Selecting among crystals of three elements by minimum direct gap

Which of the 13 crystals of three elements has a minimum direct gap of 3.783 eV? A result within 0.100 eV is accepted, and the minimum direct gap is obtained for each candidate separately from HSE06 calculations in the unnamed plane-wave code.

The following values of the mean nearest-neighbour distance are available from earlier calculations.

\begin{tabular}{lr}
\hline
candidate & mean nearest-neighbour distance (Å) \\
\hline
GePb3O4 (I4mm) & 2.15 \\
CrBiO3 (R3c) & 2.04 \\
Ge2Sb2O (Cmc2\_1) & 2.15 \\
SrNiF6 (R-3m) & 1.88 \\
HfSnO4 (I4\_1md) & 2.07 \\
Sc2GaN3 (C2/c) & 2.17 \\
ScGaO3 (Pmn2\_1) & 1.95 \\
Mg2Cd3Se5 (I-4m2) & 2.61 \\
Al5InSb6 (C222) & 2.68 \\
ZnCN2 (I-42d) & 1.41 \\
Ba2SrS3 (Immm) & 3.10 \\
Ba3MoO6 (C2/m) & 2.13 \\
CaCu2Te2 (P-3m1) & 2.76 \\
\hline
\end{tabular}

Earlier results for crystals of three elements show that those with a larger mean nearest-neighbour distance mostly have a smaller minimum direct gap. This is used to guide the choice of the next candidate. The first candidate chosen is ZnCN2. Its minimum direct gap is calculated as 5.250 eV. Since the result exceeds the target, the next candidate should have a larger mean nearest-neighbour distance. SrNiF6 is chosen (1.88 Å), and 4.104 eV is obtained. The linear estimate from the last two results is a mean nearest-neighbour distance of about 2.01 Å. Since CrBiO3, at 2.04 Å, is the closest candidate remaining, it is calculated next, giving 3.817 eV. Since the target of 3.783 eV is met within the tolerance, this crystal is taken as the answer.